# How the pressure can be chosen to give SrSnO3 (I4/mcm) a required lattice parameter a

Our question concerns SrSnO3 (I4/mcm): for which pressure is its lattice parameter a equal to 5.649 Å, within a tolerance of 0.004 Å? We answer it by calculation, using LAMMPS with rigid-ion Morse. Only the settings 0, 1.5, 3 and 6 GPa are available for the calculations.

To begin with, we try 0 GPa, and the result is 5.726 Å.

The current value is too high. From physics we expect the following: pressure usually shortens the lattice parameters. Following this, we continue with 1.5 GPa and obtain 5.705 Å.

Assuming a straight line through the two most recent points, we expect the target at about 5.5 GPa. The run at 6 GPa, the nearest available setting, gives 5.647 Å.

This is within the tolerance of the target, so the search ends here after three runs.